## Which biaxial strain in the (111) plane brings the in-plane stress of Ag (fcc) to its target value

For Ag (fcc) we set out to find the biaxial strain in the (111) plane at which its in-plane stress reaches 1.224 GPa, within 0.300 GPa, by calculation with EAM in LAMMPS. The calculations could only be carried out at -1.5, -0.75, +0.75 and +1.5 %, so the answer has to be read from these settings.

Our starting point was +1.5 %, where the calculation gave 2.620 GPa. Since more stretching needs more tensile stress, and the value found so far was too high, the search shifted to +0.75 %, where the result was 1.390 GPa. That is close enough to the target of 1.224 GPa, and no further runs were needed.